# Search over biaxial strain in the (001) plane for a target density of AlBN2 (P-4m2)

Target: density of AlBN2 (P-4m2) equal to 3.26 g/cm³ (tolerance 0.01 g/cm³). Varied: biaxial strain in the (001) plane. Method: PBEsol, Quantum ESPRESSO. No runs are provided outside the set 0, +1.5, +3 and +4.5 %.

The search starts at 0 %, which gives 3.39 g/cm³. The current value is too high. Since stretching a crystal usually lowers its density, the next setting is +3 %, which gives 3.26 g/cm³. This is within the tolerance, and the search ends.